For ZnTe (zinc blende), I searched for the share of Zn replaced by Hg that gives a longitudinal speed of sound of 3.17 km/s within 0.05 km/s, using calculations with PBEsol in VASP 6.6.1. My calculations are limited to the settings 0, 25, 50, 75 and 100 %.

I began with a run at 75 %, which gave 2.94 km/s. With the value too low and only one point so far, I needed a second run to see the trend. At 50 % I got 3.17 km/s. Because this result is within the tolerance of the target, I did not need any further runs.